# Matching a wanted band gap across crystals of space group P1 that contain nitrogen

The task is to find, among 8 crystals of space group P1 that contain nitrogen, a crystal whose band gap is 1.21 eV within 0.10 eV. Each candidate is calculated in turn with PBE, using VASP.

Earlier calculations give the volume per atom of each candidate:

```
candidate,volume per atom (Å³)
H11NO4,9.94
Zn2Ga3Si3N8,11.17
Ga2In3B3N8,11.46
Ga8In4N11,13.67
Al7C6N7,11.44
ScAl3N4,11.46
Si3N,14.41
ScAl3N3,13.02
```

Guide for the search: in earlier results for crystals of space group P1 that contain nitrogen, a larger volume per atom mostly came with a smaller band gap.

The calculation for ScAl3N3, the first candidate, gives 0.00 eV. The value falls short of the target. A crystal with a smaller volume per atom is next, Ga2In3B3N8 with 11.46 Å³, and it gives 1.22 eV. Its value matches the target of 1.21 eV within the tolerance, so this is the crystal we were looking for.